Picking a crystal by its Young's modulus from crystals of space group Cm that contain lead

The goal is a Young's modulus of 60.29 GPa, to within 1.00 GPa, among 9 crystals of space group Cm that contain lead. Candidates are calculated one after another with PET-MAD-S 1.6 in UPET. The candidates and their formation energies, as obtained in earlier calculations:

\begin{tabular}{lr}
\hline
candidate & formation energy (eV/atom) \\
\hline
Ge5Pb3 & 0.1991 \\
Au4Pb2SbAsP2 & -0.0263 \\
Pb6Te3Se2S & -0.5929 \\
Si11Pb & 0.1176 \\
Au4Pb2SbP3 & -0.0570 \\
Cd5PbTeSe5 & -0.6615 \\
Ge7Pb3 & 0.1622 \\
Ge7SnPb4 & 0.2055 \\
Ge2Pb2TeSe3 & -0.3738 \\
\hline
\end{tabular}

Among crystals of space group Cm that contain lead, a higher formation energy has mostly gone with a higher Young's modulus in earlier results, and the search uses this.

1. We start with Pb6Te3Se2S and obtain 55.98 GPa.
2. The result is below the target. We move to a higher formation energy and take Ge2Pb2TeSe3 (-0.3738 eV/atom), which gives 25.99 GPa.
3. With Ge2Pb2TeSe3 the result moved the wrong way, which shows that the formation energy does not account for everything. Since that is too low, Au4Pb2SbAsP2, with a higher formation energy of -0.0263 eV/atom, is next. Result: 47.97 GPa.
4. The linear estimate is a formation energy of about 0.1685 eV/atom. Of the remaining candidates, Ge7Pb3 comes closest with 0.1622 eV/atom, and it gives 59.98 GPa.

This crystal matches the target value 60.29 GPa, so the search stops after four runs.